**Al3GaInAs5 (R3m): biaxial strain in the (0001) plane required for a target volume per atom**

Calculations with PBE in the unnamed code serve to find the biaxial strain in the (0001) plane at which the volume per atom of Al3GaInAs5 (R3m) equals 24.40 Å³ within 0.04 Å³. No settings other than -0.75, 0, +0.75 and +1.5 % were accessible to the calculations.

Starting at 0 %, the result is 24.69 Å³. The result is too high, and because stretching a crystal usually gives it more volume, the search moves to -0.75 %, where the value is 24.41 Å³. This lies within the tolerance, and the search ends after two runs.